Dependence of the density of states near the Fermi level of ZrTaSe4 (single layer) on the biaxial strain in its plane and choice of a working point

For ZrTaSe4 (single layer), the biaxial strain in its plane is to be found at which the density of states near the Fermi level comes to 0.393 states/eV per atom ± 0.004 states/eV per atom. Each setting is calculated with PBE in GPAW. Calculations are available only at the following settings: 0, +0.8, +1.6 and +3.2 %.

Starting at 0 %, the result is 0.375 states/eV per atom. At the outer end of the range, the first run fell short of the target. This leaves one direction open, and the protocol continues with +0.8 %. The value obtained there is 0.392 states/eV per atom. The result lies close enough to the target of 0.393 states/eV per atom, and the search stops after two runs.